The question is at which pressure the minimum direct gap of PbO (Pbcm) reaches 2.49 eV, to within 0.01 eV. Calculations with VASP at the r2SCAN+rVV10 level are used to answer it. Calculations are, however, available only at 0, 1, 2, 3 and 4 GPa, so the answer must be drawn from these settings alone.

Starting at 1 GPa, one obtains 2.56 eV. The value exceeds the target. Since one run alone does not reveal the direction of change, a further calculation is performed at 3 GPa, yielding 2.43 eV. Taking the last two results to lie on a straight line gives an estimate of about 2.1 GPa, and the run is made at the nearest available setting, 2 GPa. It gives 2.49 eV. With the target met to within the tolerance, nothing further is required.